**Selecting one of the crystals with the fluorite structure by its lattice parameter a**

One at a time, candidates from 13 crystals with the fluorite structure are calculated with r2SCAN in VASP, until one shows a lattice parameter a of 6.80 Å within 0.07 Å.

Already available for all candidates is the mean atomic mass, listed here:

\begin{tabular}{lr}
\hline
candidate & mean atomic mass (u) \\
\hline
HfSi2 & 78.2 \\
LiAl2 & 20.3 \\
PtO2 & 75.7 \\
TaAl2 & 78.3 \\
AuSb2 & 146.8 \\
HfS2 & 80.9 \\
NiW2 & 142.1 \\
BaF2 & 58.4 \\
CdH2 & 38.1 \\
NbO2 & 41.6 \\
ZrH2 & 31.1 \\
SiPb2 & 147.5 \\
SrH2 & 29.9 \\
\hline
\end{tabular}

The choice is guided by a trend seen in earlier results for crystals with the fluorite structure: those with a higher mean atomic mass mostly show a larger lattice parameter a.

The search starts with PtO2, whose lattice parameter a comes out as 5.01 Å. That is too low, so a crystal with a higher mean atomic mass comes next: SiPb2, whose mean atomic mass is 147.5 u. It gives 7.07 Å. By a linear estimate from the last two results, the target lies near a mean atomic mass of 138.1 u. The closest remaining candidate is NiW2 (142.1 u), which gives 5.72 Å. The result is below the target. The next candidate, AuSb2, has a higher mean atomic mass of 146.8 u and gives 6.83 Å. That matches the target of 6.80 Å, and the search stops with this crystal.